Target: a volume per atom of 19.36 Å³ for WSeS (P-6m2), within 0.03 Å³. Setting to vary: biaxial strain in the (0001) plane. Each value is calculated with r2SCAN+D3(BJ) in VASP. The setting is limited to a fixed set. It can take -1, -0.5, 0, +0.5 and +1 %, and nothing in between.

First run: -1 %. Result: 18.89 Å³. We try 0 % next, because the value is too low and stretching a crystal usually gives it more volume. The run gives 19.20 Å³. Draw a straight line through the last two points. It hits the target near +0.52 %. The next run is at +0.5 % and gives 19.36 Å³. This meets the target of 19.36 Å³. The search took three runs.